### Selecting from crystals of space group I4/mcm by volume per atom

We look among 14 crystals of space group I4/mcm for one whose volume per atom equals 18.324 Å³ to within 0.700 Å³. Each candidate in turn receives a PET-MAD-S 1.6 calculation in UPET.

We know the mean atomic mass of all candidates in advance, as the table below shows.

```
candidate,mean atomic mass (u)
AlPt3,153
LiGaTe2,83
SrMoO3,46
SrSnO3,51
NaGaSe2,63
V4MoSi3,48
KSn2I5,114
CsHF2,43
ZnPbSe2,108
GaTlSe2,108
Zr2Al,70
GaHgSe2,107
NaInTe2,98
GaInTe2,110
```

Among crystals of space group I4/mcm, a higher mean atomic mass mostly goes with a larger volume per atom, as earlier results show. The search uses this relation to choose its candidates.

A first calculation, for NaGaSe2, returns 23.067 Å³.

We are above the target and move to CsHF2, whose mean atomic mass of 43 u is lower. This gives 18.112 Å³.

This is the crystal the search looks for, and the search ends after two runs.